Identifying, among crystals that contain tin, a crystal with a specified volume per atom

The search covers 14 crystals that contain tin, of which one with a volume per atom of 21.3 Å³, to within 0.8 Å³, is required. Each candidate is calculated individually with PBE in VASP.

The following table lists the candidates together with their known mean atomic mass.

```
candidate  structure  mean atomic mass (u)
TiSnS4         F-43m                  49.1
Ge2SnTe3      I4/mmm                 107.8
SnSb3         I4/mmm                 121.0
GeSn2           Fmmm                 103.3
SnTe        wurtzite                 123.2
ZnSnN2        Pmc2_1                  53.0
MgSnO4         F-43m                  34.5
ZnSnS2        P4/mmm                  62.1
Ge2Sn           Fmmm                  88.0
Sn2F        P6_3/mmc                  85.5
GeSnTe2       P4/mmm                 111.6
ZrSnO4         P-4m2                  45.7
Sn2Bi2S        P-3m1                 137.5
Nb2SnTe3        R-3m                 114.6
```

Earlier results for crystals that contain tin show that those with a higher mean atomic mass mostly have a larger volume per atom, and this guides the choice of candidates.

ZrSnO4 is calculated first and gives 11.8 Å³. This result is too low, so a crystal with a higher mean atomic mass is taken next: Sn2F, with a mean atomic mass of 85.5 u. It gives 21.8 Å³. This crystal is therefore the one sought, and the search ends.